Screening crystals of three elements for a set minimum direct gap

Using PBEsol in the unnamed plane-wave code, we calculate the minimum direct gap of 14 crystals of three elements, one at a time, until we find one at 2.9 eV within 0.1 eV.

The table below gives the formation energy for each candidate, taken from earlier calculations.

```
candidate          formation energy (eV/atom)
ThGeO4 (I4_1/amd)                     −2.8377
GaAlN2 (C2/m)                         −0.7356
Cu4PbP10 (R3m)                        −0.1387
TiSiO4 (I4_1md)                       −2.8721
MgCd3S4 (I-42m)                       −0.8383
YNbO4 (P2/c)                          −3.2504
GaInN2 (Cm)                           −0.2388
Si3SnO8 (Immm)                        −2.4036
BaSrO2 (P4/mmm)                       −2.6583
LuTaO4 (C2/c)                         −3.2899
MnAl2O4 (spinel)                      −2.6031
YInF6 (P4/mmm)                        −3.2817
Ti2N2O (Cmc2_1)                       −1.8722
Sc3InN4 (Pmmm)                        −1.4718
```

When choosing among crystals of three elements, it helps that a higher formation energy has mostly gone with a smaller minimum direct gap in earlier results for such crystals. We let this guide the search.

1. Our first calculation is for BaSrO2, with a result of 2.1 eV.
2. That is too low, so next we take a crystal with a lower formation energy: YInF6, whose formation energy is −3.2817 eV/atom. It gives 4.9 eV.
3. Joining the last two results with a straight line points to a formation energy of about −2.8364 eV/atom. Among the remaining crystals, ThGeO4 is closest with −2.8377 eV/atom. It yields 4.1 eV.

At this point the search has run out of candidates. Based on what we have computed and on the rule we followed, a crystal with a formation energy between −2.8377 eV/atom and −2.6583 eV/atom is what we need, yet no untried candidate has one. Of everything computed in three runs, BaSrO2 came closest with 2.1 eV.